### Pressure as a route to a target maximum zone-centre phonon frequency without LO shift in SrSiO3 (cubic perovskite)

Calculations with SG4 in VASP are used to find at which pressure the maximum zone-centre phonon frequency without LO shift of SrSiO3 (cubic perovskite) comes to 654.1 cm⁻¹, within 4.0 cm⁻¹. Runs could be performed at 0, 5, 10 and 15 GPa and at no other settings.

Starting at 10 GPa, the value obtained is 682.6 cm⁻¹.

A second run at 0 GPa is needed, because the value is too high and one run does not reveal which way to move. It gives 621.9 cm⁻¹.

On a straight line through the two latest results, the target falls at about 5.3 GPa, and the run at 5 GPa, the nearest available setting, gives 652.8 cm⁻¹.

That result is within the tolerance, and no further runs were needed.